Calculations with PBE in CP2K are used to identify which of 14 crystals of space group I4_1/amd has a minimum direct gap of 2.45 eV, within 0.10 eV. The candidates are treated one at a time. The mean nearest-neighbour distance of each candidate is known from earlier calculations and is listed below.

| candidate | mean nearest-neighbour distance (Å) |
|---|---|
| BaLi4N2 | 2.1297 |
| WPbO4 | 1.9208 |
| ScGaN2 | 2.0913 |
| ScPO4 | 1.6609 |
| HfTiS4 | 2.2903 |
| HfSnO4 | 1.9864 |
| LuVO4 | 1.8127 |
| ZnHgF4 | 2.2843 |
| LuVS4 | 2.2471 |
| YAsO4 | 1.8275 |
| NaLaO2 | 2.4483 |
| CsReSe4 | 2.5893 |
| SiGe2 | 2.4377 |
| YVO4 | 1.8215 |

The choice is guided by earlier results for crystals of space group I4_1/amd, in which those with a larger mean nearest-neighbour distance mostly have a smaller minimum direct gap.

The search begins with BaLi4N2, which gives 1.02 eV.

The result lies below the target. Moving to a smaller mean nearest-neighbour distance, the next candidate is YAsO4, at 1.8275 Å, and it gives 3.50 eV.

A straight line through the last two results puts the target at a mean nearest-neighbour distance of about 1.9554 Å. HfSnO4 comes nearest among those left, at 1.9864 Å. It gives 2.42 eV.

This crystal is therefore the one sought, and the search ends.